Which strain along [110] under uniaxial stress gives Cs3ZnCl5 (I4/mcm) a transverse strain of -0.3 %, within 0.1 %? Runs with MACE-MPA-0+D3(BJ) in MACE settle it. The available settings are -3, -1.5, +1.5 and +3 %, and no others can be run.

The search starts at -1.5 %, with a result of 0.4 %. The value so far is too high. Since a crystal that is stretched in one direction usually shrinks across it, the next setting is +3 %. It gives -0.7 %. A straight line through the two latest runs points to about +1.4 %. The run at +1.5 %, closest to it, gives -0.4 %. +1.5 % gives -0.4 %. That meets the target, after three runs.